Which of 13 crystals that contain germanium has an effective electron mass of 0.257 mₑ, to within 0.020 mₑ, is determined by calculating one candidate after another with r2SCAN in the unnamed code.

The following table lists the minimum direct gap of the candidates as determined in earlier calculations.

```
candidate      structure  minimum direct gap (eV)
Si2GeCO8              C2                     5.53
AgGeBO4              I-4                     2.72
HfSiGeSnO8          Imm2                     2.76
Hf2SiGeO8          I-4m2                     5.69
Si2GeSnO8             C2                     4.15
Si3GeO8               P1                     5.84
Ti2ZnGeO6             R3                     2.00
Ge2Sn3O10           Cmmm                     1.82
Si7GeC8              R3m                     3.19
Zn4SiGeSn2O12         R3                     2.50
GeSnO4              C2/m                     2.90
In2SiGeO7             Cm                     3.19
ZrHfGe2O8          I-4m2                     5.10
```

Earlier results for crystals that contain germanium show that those with a larger minimum direct gap mostly have a larger effective electron mass. This was used to guide the choice of candidates.

The calculation for Si7GeC8, chosen as the first candidate, gives 0.504 mₑ. A crystal with a smaller minimum direct gap is required because the result lies above the target. Zn4SiGeSn2O12, with a minimum direct gap of 2.50 eV, is calculated next and gives 0.253 mₑ. This crystal is thus the one sought, and no further candidates were calculated. In total, two runs were made.